The aim is to identify, from 10 crystals of space group P-3m1, a crystal whose transverse speed of sound equals 2.593 km/s with a tolerance of 0.040 km/s. Candidates are calculated one after another with PBE in VASP. Known values of the mean atomic mass for all candidates are summarised as follows.

\begin{tabular}{lr}
\hline
candidate & mean atomic mass (u) \\
\hline
BaMg2P2 & 49.58 \\
Li2SnN2 & 32.12 \\
Al3Rh2Ir & 79.83 \\
BaMg2As2 & 67.16 \\
Sc3CuRu2 & 66.76 \\
Nb2Mn & 80.25 \\
BaMg2Sb2 & 85.89 \\
Mg2SnSe3 & 67.37 \\
MgCd2Se2S & 73.19 \\
Hf2P2S & 90.20 \\
\hline
\end{tabular}

Among crystals of space group P-3m1, previous calculations show that a higher mean atomic mass generally accompanies a lower transverse speed of sound. The selection is informed by this correlation. We begin with BaMg2P2, for which the transverse speed of sound is 3.417 km/s. Since the result lies above the target, the next candidate should have a higher mean atomic mass. The choice is MgCd2Se2S (73.19 u), giving 2.444 km/s. Joining the two most recent results with a straight line indicates a mean atomic mass of roughly 69.57 u. Mg2SnSe3, at 67.37 u, is the closest remaining choice and returns 2.575 km/s. The target is reproduced within the tolerance, and this crystal is accordingly selected.